Which of 14 films with (10-10) faces has an ionisation energy of 6.422 eV, within 0.100 eV? The ionisation energy is calculated for one candidate at a time with PBEsol in GPAW. Earlier calculations give the band gap for every candidate, as the following table shows.

```
candidate           crystal structure                    film  band gap (eV)
KAgBr2(10-10)                   P-3m1                   3.7 Å           2.27
Al2S3(10-10)                     R-3c                   3.5 Å           2.89
Ca2PbF6(10-10)                  P-3m1                   6.8 Å           4.63
Sc2InN3(10-10)                  P-3m1                   8.4 Å           0.26
AlAs(10-10)                  wurtzite                  17.4 Å           1.47
Mg3Zn2CdTe6(10-10)               P31m                  13.4 Å           1.94
SnC(10-10)                   wurtzite        15.4 Å, H-capped           1.49
CdHgS2(10-10)                  P6_3mc                   7.2 Å           0.82
Si(10-10)                    P6_3/mmc        16.6 Å, H-capped           0.50
Al6SbAs5(10-10)                  P31m                  18.3 Å           1.24
Ba3ICl5(10-10)                      –  14 Å, I at the surface           3.51
KSnAs(10-10)                        –  7 Å, As at the surface           0.44
GaF3(10-10)                      R-3c                   5.7 Å           3.67
Si5S2O8(10-10)                      –   7 Å, S at the surface           1.39
```

In earlier results for films with (10-10) faces, those with a larger band gap mostly also had a higher ionisation energy. This trend is used to decide which candidate to try next.

Starting with Mg3Zn2CdTe6(10-10), the calculated ionisation energy is 5.583 eV.

Because the last result falls short of the target, Al2S3(10-10) is taken next for its larger band gap of 2.89 eV. Its result is 6.314 eV.

A linear estimate from the last two results places the target near a band gap of 3.03 eV. The closest remaining candidate is Ba3ICl5(10-10), with 3.51 eV, which yields 6.423 eV.

This crystal is the one that was looked for, so the search ends here.